### Matching a target maximum zone-centre phonon frequency without LO shift within crystals that contain cobalt

The question is which of 12 crystals that contain cobalt has a maximum zone-centre phonon frequency without LO shift of 382.97 cm⁻¹, within 7.00 cm⁻¹. The maximum zone-centre phonon frequency without LO shift is calculated with PET-OMat-S in UPET 0.3.1, one candidate at a time.

The candidates are listed below together with their known mean atomic mass.

\begin{tabular}{lrr}
\hline
candidate & structure & mean atomic mass (u) \\
\hline
CoRhAs & P-62m & 78.9 \\
CoNi6Pt & R-3m & 75.8 \\
Al2GaCo2Pt & Cmmm & 72.8 \\
Li4In2CoPd & R3m & 52.8 \\
Fe2CoAg & Pmmm & 69.6 \\
Ta2CoRu & P4/mmm & 130.5 \\
AlCo6Mo & P4/mmm & 59.6 \\
CoRhRu2 & P-6m2 & 91.0 \\
TaNbCo4 & F-43m & 84.9 \\
FeCo3Ni & R3m & 58.3 \\
La2Co2I & P-6m2 & 104.5 \\
ZnCoSn8 & C222 & 107.4 \\
\hline
\end{tabular}

Earlier results for crystals that contain cobalt show that those with a higher mean atomic mass mostly have a lower maximum zone-centre phonon frequency without LO shift, and this guides the choice of candidates.

First to be calculated is TaNbCo4, which comes out at 356.75 cm⁻¹. That is too low, so a crystal with a lower mean atomic mass is chosen next: CoNi6Pt, whose mean atomic mass is 75.8 u. It gives 248.26 cm⁻¹. The rule of thumb fails for CoNi6Pt, whose result lies further from the target than before. Evidently the mean atomic mass is not the only factor, and the search proceeds. Since the result lies below the target, the next candidate should have a lower mean atomic mass. The crystal FeCo3Ni, with 58.3 u, gives 277.96 cm⁻¹. The value is too low, which points to a lower mean atomic mass. The next choice, Li4In2CoPd at 52.8 u, yields 383.99 cm⁻¹. This meets the target of 382.97 cm⁻¹ within the tolerance, so this crystal is the match, after four runs.